Which biaxial strain in the (010) plane gives WMo3S8 (Imm2) a volume per atom of 18.0 Å³, within 0.1 Å³? Calculations with PBE+D3(BJ) in VASP settle this. Only -1.5, 0, +1.5 and +3 % are available as settings for the runs.

We start at 0 % and get 17.3 Å³. So far the result is too low. We know that stretching a crystal usually gives it more volume, so the next run uses +1.5 % and gives 17.7 Å³. Fitting a straight line to the last two runs puts the target near +2.6 %. We take +3 %, the closest setting, which yields 18.2 Å³. The search ends without a match. The neighbouring settings +1.5 % and +3 % bracket 18.0 Å³, yet both results miss the tolerance. +3 % comes closest at 18.2 Å³, and linear interpolation between the two puts the target at about +2.4 %.